Question: which of 9 crystals that contain sulfur has a band gap of 1.87 eV, within 0.07 eV? We calculate the band gap with HSE06@PBE in GPAW, one candidate at a time. All structures were first relaxed with PBEsol. The calculations here then started from them. The table lists the known mean atomic mass of each candidate.

\begin{tabular}{lrr}
\hline
candidate & structure & mean atomic mass (u) \\
\hline
Mg4Pb4SeS7 & Cm & 76.84 \\
LiGaTeS & R3m & 59.08 \\
ZnSiCS & P3m1 & 34.38 \\
Zn3CdTeS3 & R3m & 66.54 \\
Zr2SN2 & Immm & 48.50 \\
Li3NbTe2S2 & Cmm2 & 54.13 \\
MgHg2S3 & P3m1 & 86.94 \\
AlGaIn2SeS3 & Pm & 62.69 \\
Li4SeS & R-3m & 23.13 \\
\hline
\end{tabular}

Among crystals that contain sulfur, a higher mean atomic mass has mostly gone with a smaller band gap in earlier results, so the search uses that.

1. Zr2SN2 first. Its band gap is 2.99 eV.
2. The result is above the target, so we move to a higher mean atomic mass. Mg4Pb4SeS7 has 76.84 u and gives 1.87 eV.

That fits, so the search stops with this crystal after two runs.